### Matching a wanted band gap among crystals that contain selenium

Candidate by candidate, TASK calculations in GPAW test 12 crystals that contain selenium for a band gap within 0.100 eV of 3.657 eV. The atomic positions and cell shapes are relaxed beforehand with PBEsol. The search can draw on the mean atomic mass, known for all candidates and listed below.

\begin{tabular}{lrr}
\hline
candidate & structure & mean atomic mass (u) \\
\hline
HgPbSe2 & P3m1 & 141.4 \\
CdHgTeSe & Pmm2 & 129.9 \\
Pb2TeSe & P3m1 & 155.2 \\
HgCdSe2 & P3m1 & 117.7 \\
ZnBeSe2 & R3m & 58.1 \\
Al2CdSe4 & I-4 & 68.9 \\
Mg5Cd2Hg3TeSeS8 & Pm & 70.6 \\
MgZn2CdSe4 & P3m1 & 72.9 \\
Ge2Bi2Te3Se2 & Cm & 122.7 \\
ZnCdSe2 & P-4m2 & 83.9 \\
ZnCdHgSe3 & P3m1 & 102.5 \\
Sn3Se2S & P-3m1 & 91.0 \\
\hline
\end{tabular}

In earlier results for crystals that contain selenium, candidates whose mean atomic mass is higher mostly have a band gap that is smaller. This guides which one the search tries.

For ZnCdHgSe3, the first candidate, the calculation returns 1.189 eV. Since the value lies below the target, we choose ZnBeSe2 for its lower mean atomic mass, 58.1 u. Its result is 3.713 eV. The result meets the target of 3.657 eV, so this crystal is the answer.